We searched for the pressure that brings the volume per atom of CdS (zinc blende) to 24.577 Å³ within 0.100 Å³, calculating each setting with SevenNet-l3i5 in SevenNet. Calculations are available only at 0, 2, 4 and 8 GPa, so the answer is limited to these settings.

Starting at 0 GPa, we obtain 26.204 Å³. The value so far is too high, and since pressure lowers the volume per atom, the next run moved to 4 GPa, which gave 24.557 Å³. With this the target of 24.577 Å³ is met within the tolerance, and the search is complete.